Which of the crystals that contain selenium meets the minimum direct gap requirement

Which of 9 crystals that contain selenium has a minimum direct gap of 0.77 eV, within 0.03 eV? To answer this, the minimum direct gap is calculated with rSCAN in GPAW for one candidate after another. Before these calculations, the structures were relaxed with rev-vdW-DF2. Each candidate's mean atomic mass is already available and is shown in the table below.

```
candidate          mean atomic mass (u)
WMoSe4 (P-6m2)                    99.28
MnPSe3 (R-3)                      64.56
Pb4Te2SeS (Pm)                   149.38
Sn4Se7S (P3m1)                    88.31
ScGe2SbSe5 (P3m1)                 78.54
Ge4TeSeS2 (Pm)                    70.15
ZrHfSnSe6 (P3m1)                  95.81
PdPtSe4 (P2_1/c)                 102.90
GeBi3SbSe7 (P3m1)                114.51
```

Earlier results for crystals that contain selenium show that those with a higher mean atomic mass mostly have a smaller minimum direct gap. This guides the choice of candidates.

1. A first calculation for Ge4TeSeS2 gives a minimum direct gap of 0.86 eV.
2. This is too high, so the next candidate has a higher mean atomic mass: ScGe2SbSe5, whose mean atomic mass is 78.54 u. It gives 0.76 eV.

This crystal meets the requirement, and the search ends here.